Which of 13 crystals of space group R-3 has a formation energy of -1.7736 eV/atom, within 0.0500 eV/atom? The formation energy is calculated for one candidate at a time with PBE in ABINIT. The following table gives the known mean atomic mass of each candidate.

| candidate | mean atomic mass (u) |
|---|---|
| Al3GaO6 | 24.67 |
| TaAg2SbO6 | 61.44 |
| HfTeH2O6 | 40.41 |
| CaMgSi2O6 | 21.65 |
| CaMgC2O6 | 18.44 |
| MgOsO3 | 52.51 |
| TiFeO3 | 30.34 |
| ScGaO3 | 32.54 |
| HfMoH2O6 | 37.24 |
| CaMgGe2O6 | 30.56 |
| Cs2SnH6O6 | 32.44 |
| Na2TaSbO6 | 44.47 |
| LiAsO3 | 25.97 |

For crystals of space group R-3, previous results link the two properties. A higher mean atomic mass usually comes with a higher formation energy. This guides the choice.

We begin with MgOsO3, which gives -1.4787 eV/atom.

Too high a result points to a crystal with a lower mean atomic mass. The choice is HfTeH2O6, with 40.41 u. It yields -1.3963 eV/atom.

Contrary to the rule of thumb, HfTeH2O6 takes the result further from the target. Other factors besides the mean atomic mass must play a part. We go on. The next candidate, CaMgGe2O6, has a lower mean atomic mass of 30.56 u, since the last result was too high. It gives -2.1675 eV/atom.

The last two results define a straight line. It reaches the target at a mean atomic mass of roughly 35.59 u, so HfMoH2O6, at 37.24 u, is next. Its value is -1.7717 eV/atom.

With this result the target is met within the tolerance. This crystal is the answer, and the search took four runs.